Identification of a crystal with the required static permittivity among crystals that contain chlorine

The search covers 11 crystals that contain chlorine, with a target static permittivity of 7.49 and a tolerance of 0.30. Calculations are made with LDA in Quantum ESPRESSO 7.5, one candidate at a time. Earlier calculations give the following values of band gap for the candidates.

```json
[
  {"candidate": "KCl", "structure": "CsCl type", "band gap (eV)": 5.2},
  {"candidate": "CsCl", "structure": "CsCl type", "band gap (eV)": 5.0},
  {"candidate": "AgCl", "structure": "rock salt", "band gap (eV)": 0.6},
  {"candidate": "LaClO", "structure": "P4/nmm", "band gap (eV)": 3.8},
  {"candidate": "Na3ClO", "structure": "Pm-3m", "band gap (eV)": 2.2},
  {"candidate": "YClO", "structure": "P4/nmm", "band gap (eV)": 4.7},
  {"candidate": "CsK3Cl4", "structure": "Im-3m", "band gap (eV)": 4.9},
  {"candidate": "LiCl", "structure": "rock salt", "band gap (eV)": 6.5},
  {"candidate": "Li3ClO", "structure": "Pm-3m", "band gap (eV)": 4.7},
  {"candidate": "CaClF", "structure": "P4/nmm", "band gap (eV)": 5.3},
  {"candidate": "Li2ICl", "structure": "R-3m", "band gap (eV)": 3.1}
]
```

Earlier results for crystals that contain chlorine show that those with a larger band gap mostly have a lower static permittivity. This is used to guide the choice of candidates.

For KCl, the first candidate, the static permittivity comes out as 6.86. The result is too low. CsK3Cl4, whose band gap is smaller at 4.9 eV, follows and gives 8.95. Too high. A larger band gap is chosen next, that of CsCl (5.0 eV), which yields 7.31. This matches 7.49 within the tolerance, so the search is concluded with this crystal.